This memo records a search among 12 crystals that contain copper for a maximum zone-centre phonon frequency without LO shift of 224 cm⁻¹ within 5 cm⁻¹, calculating one candidate at a time with GFN1-xTB in tblite. For each candidate, mean nearest-neighbour distance is already available from earlier calculations:

| candidate | structure | mean nearest-neighbour distance (Å) |
|---|---|---|
| Cu2ICl | R-3m | 2.70 |
| Cu5Cl4F | I4/mmm | 2.38 |
| Cu3BrCl2 | Immm | 2.54 |
| CuAgCl2 | P3m1 | 2.43 |
| CuAg3I4 | R-3m | 3.00 |
| CuAgHgI4 | P222 | 2.73 |
| CuAg3Cl4 | P-43m | 2.46 |
| Zr2CuSe4 | spinel | 2.54 |
| Cu2BrCl | P3m1 | 2.42 |
| Cu3IBr2 | P-3m1 | 2.77 |
| Cu2IBr | Pmc2_1 | 2.58 |
| LiZr4CuS8 | F-43m | 2.41 |

For crystals that contain copper, earlier results show that those with a larger mean nearest-neighbour distance mostly have a lower maximum zone-centre phonon frequency without LO shift. The next candidate is chosen on this basis.

The first candidate is Cu5Cl4F, with a maximum zone-centre phonon frequency without LO shift of 286 cm⁻¹.

Since the value exceeds the target, Cu3BrCl2 is chosen next for its larger mean nearest-neighbour distance of 2.54 Å. Result: 222 cm⁻¹.

This crystal satisfies the requirement, so no further candidates are checked. Total: two runs.